Which of 10 crystals that contain aluminium has a band gap of 1.6 eV, within 0.1 eV? Candidates were calculated one at a time using HSE06 in VASP 6.6.1. The structures were not relaxed in these runs. They had been relaxed earlier with PBE. The candidates and their known mean atomic mass were as follows.

```
candidate    structure  mean atomic mass (u)
YAlN2             R-3m                  36.0
ScAlO3            C2/m                  24.0
Al3Ga3WO12          R3                  35.0
ZnAl2P2I2           P1                  62.2
Sc3AlGa4S12         R3                  41.3
YScAlInO6           R3                  37.2
Al2BAs3           P3m1                  48.3
Al2Ga2AsP3        Amm2                  45.2
YAl3B2N6          P3m1                  23.0
HfAl2PbO6        P-3m1                  53.6
```

The choice was guided by earlier results for crystals that contain aluminium, among which a higher mean atomic mass mostly went with a smaller band gap.

HfAl2PbO6 was calculated first. Its band gap came out at 2.3 eV. Too high. The next candidate, ZnAl2P2I2, had a higher mean atomic mass (62.2 u) and gave 1.6 eV. This crystal matched the requirement, and the search ended after two runs.